The aim is to find the share of Si replaced by P at which Si (diamond) has a lattice parameter a of 5.4560 Å within 0.0010 Å, using PW91 calculations in GPAW. Runs are available only at 0, 1.85, 3.12 and 6.25 %.

The first run, at 1.85 %, gives 5.4640 Å. The result is above the target. To learn the direction, a run at 0 % follows, which gives 5.4711 Å. From the last two runs, a straight line places the target at roughly 3.9 %, so the nearest available setting, 3.12 %, is run next and gives 5.4558 Å. This meets the target of 5.4560 Å within the allowed deviation. No further runs are needed.

The runs described above are summarized below in chronological order.

| share replaced (%) | a (Å) |
|---|---|
| 1.85 | 5.4640 |
| 0 | 5.4711 |
| 3.12 | 5.4558 |